Calculations with PBE in GPAW were run for ZrCS (C2/m) to find the biaxial strain in the (001) plane giving a volume per atom of 14.86 Å³, within 0.04 Å³. The available settings were -2, -1, 0, +1 and +2 %, and no runs were made at other values.

At +2 %, the first calculation gave 15.55 Å³.
The next setting followed from physics: stretching a crystal usually gives it more volume. As the value was too high, we ran 0 %, which gave 15.14 Å³.
From the last two runs, a linear estimate placed the target near -1.4 %. We used the closest available setting, -1 %, and obtained 14.94 Å³.
Since the last step had not gone far enough, the next run was at -2 %. The result was 14.76 Å³.
The search ended without a match. Between -2 % and -1 %, which are neighbours among the available settings, the result crossed 14.86 Å³, yet neither value was close enough. Of the two, -1 % was closer with 14.94 Å³. Interpolating linearly gave an estimate of about -1.4 %.